Search over strain along [001] under uniaxial stress for a target maximum atomic spin moment in Hf2TiWO8 (Cmm2)

We run SIESTA with optB88-vdW at several values of the strain along [001] under uniaxial stress until the maximum atomic spin moment of Hf2TiWO8 (Cmm2) lies within 0.010 μB of 0.824 μB. The structures come from a prior relaxation with PBEsol. Runs are possible only at -3.6, -2.4, -1.2 and 0 %, and the search therefore stays within this set.

We start at 0 % and obtain 1.048 μB. With the first setting at the edge of the range and its value too high, the search has only one direction to go. It proceeds to -2.4 %, which gives 0.959 μB.

The last step goes the right way but not far enough, so we continue to -3.6 %. It gives 0.831 μB. The result meets the target of 0.824 μB within the tolerance, so the search stops here.